**Setting the lattice parameter b of ScSbTeSe2 (single layer) through the share of Se replaced by S**

The task was to find, by calculation with PET-MAD-S 1.6 in UPET 0.3.1, the share of Se replaced by S at which ScSbTeSe2 (single layer) has a lattice parameter b of 6.906 Å within 0.007 Å. I should say that runs are possible at 0, 25, 50, 75 and 100 % and at nothing in between.

The first setting tried was 25 %, and it gave 6.988 Å. That is too high, and from one run alone it isn't clear which way to go, so the second run was at 75 %. It gave 6.908 Å. With 6.908 Å at 75 %, the target is met. In all, this took two runs.